Choice of biaxial strain in the (001) plane to reach a specified maximum atomic spin moment for MnCu3 (Pmmm)

The aim is to find the biaxial strain in the (001) plane at which the maximum atomic spin moment of MnCu3 (Pmmm) reaches 3.11 μB, to within 0.02 μB. This is answered with PBEsol calculations in GPAW. Only the settings -3, -1.5, 0, +1.5 and +3 % are available for these runs.

At 0 %, the starting point, the result is 3.19 μB. That is too high, but which way to go is not yet known from one run. A trial at -3 % gives 3.00 μB. On a linear estimate from the two most recent runs, the target lies near -1.3 %. A run at -1.5 %, the nearest available setting, gives 3.10 μB. With 3.10 μB at -1.5 %, the target of 3.11 μB is met. The search is complete after three runs.

All runs discussed in this section are collected in the table below, in chronological order.

<table>
<tr><th>strain (%)</th><th>max. spin moment of an atom (μB)</th></tr>
<tr><td>0</td><td>3.19</td></tr>
<tr><td>-3</td><td>3.00</td></tr>
<tr><td>-1.5</td><td>3.10</td></tr>
</table>